The density of Zn2TeSe (P-4m2) is to reach 5.73 g/cm³, within 0.01 g/cm³, by choice of the biaxial strain in the (001) plane. Runs use PBEsol in GPAW 26.7.0. No settings other than -3.6, -2.4, -1.2 and 0 % are available for runs.

A first run at 0 % yields 5.61 g/cm³. The current value is too low. It is known that stretching a crystal usually lowers its density. The next setting is therefore −2.4 %, giving 5.73 g/cm³. The result is within the tolerance, and the search stops.